### How the strain along [0001] under uniaxial stress sets the uniaxial stress of ZrHf3CN3 (R3m)

The question is simple: for which strain along [0001] under uniaxial stress does the uniaxial stress of ZrHf3CN3 (R3m) come to 2.1 GPa, within a margin of 0.3 GPa? Calculations with PET-OMat-S in UPET supply the answer. The calculations can only be run at a fixed set of settings, however: -1, -0.5, +0.5 and +1 %.

A first calculation at −0.5 % comes out at −1.6 GPa. Because more stretching needs more tensile stress, a value that is too low points towards +1 %. Running that setting yields 3.1 GPa. The linear estimate from the two latest runs is about +0.68 %. Running at +0.5 %, the nearest possible setting, gives 1.5 GPa. No setting meets the target of 2.1 GPa. It lies between the values for the adjacent settings +0.5 % and +1 %, and both fall outside the tolerance. +0.5 % comes closest, with 1.5 GPa. A simple linear interpolation puts the crossing point at around +0.69 %.